Calculations with PET-OMat-S in UPET determine at which pressure the density of B3AsP2 (Pmm2) reaches 3.85 g/cm³ within 0.02 g/cm³. Calculations are available only at 0, 4, 8 and 16 GPa.

A first run at 8 GPa gives 3.96 g/cm³. As pressure raises the density and the result so far is too high, the search moves to 4 GPa, giving 3.86 g/cm³. This meets the target within tolerance, which ends the search.